Which biaxial strain in the (0001) plane brings the density of MgTe (wurtzite) to 4.034 g/cm³, give or take 0.010 g/cm³? The answer comes from LDA calculations in SIESTA. No values are stored for settings other than -4.5, -3, -1.5 and 0 %.

The first run, at 0 %, gives 3.827 g/cm³. It is known that stretching a crystal usually lowers its density. With the current value too low, the next setting is -3 %, and it gives 3.957 g/cm³.

A straight line through the last two runs reaches the target at about -4.8 %. The nearest available setting is -4.5 %, which gives 4.031 g/cm³. With the target of 4.034 g/cm³ met within the tolerance, the search ends.